## Selecting from crystals that contain tantalum by transverse speed of sound

Which of 12 crystals that contain tantalum has a transverse speed of sound of 3.4 km/s, within 0.1 km/s? The transverse speed of sound is calculated with PBEsol in GPAW 26.7.0, one candidate at a time.

Earlier calculations give the following mean nearest-neighbour distance for the candidates.

```
candidate  structure  mean nearest-neighbour distance (Å)
Zr3TaC4        Pm-3m                                 2.30
TaN        NiAs type                                 2.22
Ta2PtW        P4/mmm                                 2.78
KNaTaNbO6       Pmmm                                 2.14
Ta2NbP3        P-62m                                 2.52
TaNb2VN4        Pmm2                                 2.16
TaNbW2          Pmmm                                 2.77
TaNbB2          Amm2                                 2.13
TaNbN2          Pmm2                                 2.21
TaW2C3         P-6m2                                 2.19
TaAs         WC type                                 2.61
ZrTaGe2         R-3m                                 2.63
```

Earlier results show a pattern for crystals that contain tantalum. Those with a larger mean nearest-neighbour distance mostly have a lower transverse speed of sound, which guides the next pick.

The first candidate is ZrTaGe2. Its transverse speed of sound comes out at 2.5 km/s. The result falls short, so the search moves to a smaller mean nearest-neighbour distance: Zr3TaC4 (2.30 Å) yields 4.7 km/s. On a straight line through the last two points, the target lies near a mean nearest-neighbour distance of 2.50 Å. Ta2NbP3 (2.52 Å) is nearest and yields 3.7 km/s. A linear estimate gives a mean nearest-neighbour distance of about 2.59 Å. The closest remaining candidate is TaAs, at 2.61 Å, with 3.0 km/s. After four runs, the search stops without a result. The results so far and the rule behind the search put the mean nearest-neighbour distance of the wanted crystal between 2.52 Å and 2.61 Å. No untried candidate lies in that range. The closest result was Ta2NbP3, with 3.7 km/s.